Calculations with PBEsol in Quantum ESPRESSO locate the biaxial strain in the (10-10) plane that brings the Fermi velocity of NbN (NiAs type) to 5.103 ×10⁵ m/s, within 0.020 ×10⁵ m/s. Results are available solely for -3, -2, -1 and 0 %.

The first run, at 0 %, gives 4.783 ×10⁵ m/s. With the first run at the end of the range already too low, the remaining candidates lie on one side. Of these, -2 % comes next and gives 5.113 ×10⁵ m/s.

The result matches the target of 5.103 ×10⁵ m/s within the tolerance, so the search ends after two runs. Interpolation between the runs places the exact value of 5.103 ×10⁵ m/s at about -1.94 %.